For a set of 13 crystals that contain sulfur, the task is to find one with a density of 5.8 g/cm³, within 0.2 g/cm³. Candidates are calculated one by one with BLYP+D3(BJ) in VASP 6.6.1.

The mean atomic mass is already known for each candidate and is listed in the table below.

\begin{tabular}{lrr}
\hline
candidate & structure & mean atomic mass (u) \\
\hline
MgS & rock salt & 28.18 \\
MgS & wurtzite & 28.18 \\
BaS & rock salt & 84.70 \\
ZnS & wurtzite & 48.72 \\
PbS & R3m & 119.63 \\
HgS & zinc blende & 116.33 \\
MgS & zinc blende & 28.18 \\
CdS & rock salt & 72.23 \\
BiS & CsCl type & 120.52 \\
TlS & CsCl type & 118.22 \\
VS2 & CdI2 type & 38.35 \\
MoS2 & P-3m1 & 53.36 \\
CdS & zinc blende & 72.23 \\
\hline
\end{tabular}

The next candidate was chosen using a trend from earlier results for crystals that contain sulfur: a higher mean atomic mass mostly goes with a higher density. For the first candidate, TlS, the result is 8.4 g/cm³. Too high, so a crystal with a lower mean atomic mass is tried: CdS (rock salt), at 72.23 u, which gives 5.9 g/cm³. This is within the tolerance, and the search ended after two runs with this crystal.